Using MACE-MPA-0+D3(BJ) in MACE, we search for the biaxial strain in the (0001) plane at which the density of HfSnSe3S (P3m1) lies within 0.03 g/cm³ of 6.52 g/cm³. The setting cannot be varied freely here, because results can be obtained at -2, -1, 0, +1 and +2 % and at no other values.

We begin at 0 % and obtain 6.38 g/cm³.

At this stage the value is too low. It is known that stretching a crystal usually lowers its density, and so the setting −1 % should bring the value closer to the target. The run gives 6.51 g/cm³.

That settles it: −1 % gives 6.51 g/cm³, which meets the target of 6.52 g/cm³ after two runs.